We want to find the pressure that brings the volume per atom of AlCo (CsCl type) to 11.081 Å³, give or take 0.030 Å³, using revTPSS in VASP. Runs can be done at 0, 2.5, 5 and 10 GPa, but not at any setting in between or beyond.

The first run, at 0 GPa, gives 11.229 Å³. The current result is too high. Given that pressure lowers the volume per atom, the setting 5 GPa is the sensible next step, and it yields 10.964 Å³. A straight line through the last two runs reaches the target at about 2.8 GPa. The nearest available setting is 2.5 GPa, which gives 11.092 Å³. That is close enough to the target of 11.081 Å³, so the search ends after three runs.